**Finding the pressure for a target minimum direct gap in CeO2 (fluorite)**

For CeO2 (fluorite), the pressure is varied until the minimum direct gap reaches 2.143 eV, within 0.005 eV. Each value comes from LDA in GPAW. Only the settings 0, 2, 4 and 6 GPa are available for runs.

The first run, at 4 GPa, gives 2.129 eV. That is too low, and one run does not show which way to go, so a second run is made at 0 GPa. It gives 2.073 eV.

That moved away from the target. We turn around and run at 6 GPa, which gives 2.155 eV. Neither 4 GPa nor 6 GPa gives a result within the tolerance, although the target 2.143 eV lies between them and no setting lies in between. Of the two, 6 GPa is closer, with 2.155 eV. A linear estimate places the target at about 5.1 GPa.